## Screening crystals that contain selenium by shear modulus

We search 12 crystals that contain selenium for a shear modulus of 33.2 GPa. The tolerance is 0.8 GPa. Candidates are calculated one at a time with PET-OMat-S in UPET. The following table lists the volume per atom of the candidates. All values come from earlier calculations.

```
candidate,volume per atom (Å³)
NbAlSe2O2 (Cmmm),15.91
MgZn2SeS2 (P3m1),22.31
Ni2SeS (P-3m1),14.41
TiSn3Se2S6 (C2),24.31
Mg8Te3SeS4 (P3m1),27.44
ZrZnCu2Se4 (Aem2),23.72
V2CuAuSe4 (P-6m2),19.41
Zn2Hg6Te6SeS (R3m),32.86
SrLi4Se2I2 (P4/mmm),28.70
Co2SbAsSe2 (P2_1),17.17
Zn3PbTe2SeS (Cm),28.21
Cd5Te3SeS (Pm),32.87
```

For crystals that contain selenium, volume per atom and shear modulus tend to move in opposite directions. A larger volume per atom mostly means a lower shear modulus. This trend steers the search.

The search begins with SrLi4Se2I2, which gives 11.1 GPa.

Below the target, so we move to a smaller volume per atom. V2CuAuSe4 (19.41 Å³) yields 25.3 GPa.

We are below the target. We pick a crystal with a smaller volume per atom. That is NbAlSe2O2, with 15.91 Å³, and it gives 32.7 GPa.

The target was 33.2 GPa. This crystal meets it, so the search stops here.